This section identifies which of 9 crystals of three elements reaches a band gap of 6.485 eV to within 0.300 eV. Each candidate is calculated in turn with MS2 in GPAW. Prior to these calculations, the structures were relaxed with LDA.

The mean atomic mass, known beforehand for all candidates, is given in the table below.

```json
[
  {"candidate": "LiGaNi (P-62m)", "mean atomic mass (u)": 45.1},
  {"candidate": "SrClF (P4/nmm)", "mean atomic mass (u)": 47.4},
  {"candidate": "In3AsP2 (I-4m2)", "mean atomic mass (u)": 80.2},
  {"candidate": "CaClF (P4/nmm)", "mean atomic mass (u)": 31.5},
  {"candidate": "Hg2SeS (R3m)", "mean atomic mass (u)": 128.1},
  {"candidate": "TiTa3Co8 (P3m1)", "mean atomic mass (u)": 88.5},
  {"candidate": "CuBSe2 (I-42d)", "mean atomic mass (u)": 58.1},
  {"candidate": "Pd2Pt4Ge3 (Amm2)", "mean atomic mass (u)": 134.6},
  {"candidate": "BaClF (P4/nmm)", "mean atomic mass (u)": 63.9}
]
```

Earlier results for crystals of three elements show that those with a higher mean atomic mass mostly have a smaller band gap. This guides the choice of candidates.

Pd2Pt4Ge3 is calculated first and gives a band gap of 0.000 eV.

Being below the target, the result calls for a lower mean atomic mass. The next candidate, CuBSe2 at 58.1 u, gives 1.635 eV.

The value is too low. We therefore turn to CaClF, whose mean atomic mass is lower at 31.5 u, and obtain 6.256 eV.

With a result matching 6.485 eV, this crystal is the one sought, identified after three runs.